This entry records a search for the strain along [001] under uniaxial stress that brings the Fermi velocity of HfN (rock salt) to 10.61 ×10⁵ m/s, with a tolerance of 0.02 ×10⁵ m/s. Each run uses PBEsol in Quantum ESPRESSO. Runs can be carried out at 0, +1, +2 and +3 %, and nowhere in between.

The initial calculation, at 0 %, returns 11.02 ×10⁵ m/s. A value above the target from the first run, taken at an end of the range, leaves only one direction open. Next in that direction is +2 %, with a result of 10.74 ×10⁵ m/s. The last two runs, joined by a straight line, reach the target at approximately +2.9 %. The next run is therefore at +3 %, which gives 10.60 ×10⁵ m/s. The result is within the tolerance, and no further runs are needed.